We want the biaxial strain in the (001) plane that brings the band gap of SiCO4 (P2) to 6.38 eV, with a tolerance of 0.02 eV. To find it, we run calculations with PBEsol in the unnamed code at several settings. Only the settings 0, +1.5, +3 and +4.5 % are open to us, so we work with these.

Run one is at +3 % and yields 6.12 eV. We are below the target and need a second point to find the direction. At 0 %, the result is 6.42 eV. Since the target falls between the runs at 0 % and +3 %, the next setting is +1.5 %, in between. The result is 6.30 eV. The search ends without a match. The target of 6.38 eV falls between 0 % and +1.5 %, two neighbouring settings, and neither is close enough. The better of them is 0 %, at 6.42 eV. A straight line between their results crosses the target at about +0.5 %.